The biaxial strain in the (0001) plane needed for a set strain normal to the plane of Mg2PCl (R3m)

Which biaxial strain in the (0001) plane brings the strain normal to the plane of Mg2PCl (R3m) to 2.54 % within 0.30 %? PBE runs in GPAW decide it. Settings other than -2.4, -1.2, +1.2 and +2.4 % cannot be run.

The first setting, +2.4 %, gives -2.71 %. So far the value is too low. It is known that a crystal that is stretched in a plane usually gets thinner across it, so the next run uses -1.2 % and gives 1.25 %.

A straight line through the last two runs reaches the target near -2.4 %. The nearest available setting is -2.4 %, which gives 2.58 %. This lies within tolerance. No further runs are needed.